**Screening crystals of three elements for a chosen refractive index**

We are looking for a refractive index of 1.505, within 0.050, among 15 crystals of three elements. The refractive index is calculated for one crystal at a time, with PBE in VASP. For each candidate, the band gap is known from earlier calculations and is shown in the table.

```
candidate                 band gap (eV)
CsCdBr3 (P6_3/mmc)                  2.9
Si2GeC3 (P6_3mc)                    1.9
Mg3ZnS4 (P-43m)                     2.9
Cs3IO (P6_3/mmc)                    1.5
CaCO3 (Ama2)                        4.6
SiSnC2 (P-4m2)                      1.1
Li4AsH (I4_1/a)                     1.0
Mg3PbF8 (Pm-3m)                     4.2
KCaF3 (cubic perovskite)            6.1
K4NaCl5 (I4/m)                      5.0
PbTiO3 (Amm2)                       2.2
Na2ZnO2 (Ibam)                      1.4
YAl5N6 (R32)                        2.1
SiGeO4 (Pmn2_1)                     2.6
Zn2CdS3 (P3m1)                      1.4
```

For crystals of three elements, earlier results show the band gap and the refractive index mostly moving in opposite directions, so a larger band gap suggests a lower refractive index. That guides our choice. Starting with Na2ZnO2, we get 1.905. Since the result exceeds the target, the next candidate has a larger band gap. This is CsCdBr3 (2.9 eV), which gives 1.806. Too high a result points to a larger band gap, and CaCO3, at 4.6 eV, is calculated next, yielding 1.650. That's above the target. Next is K4NaCl5, whose band gap is larger at 5.0 eV, and it gives 1.524. This crystal fits the target, and the search is done.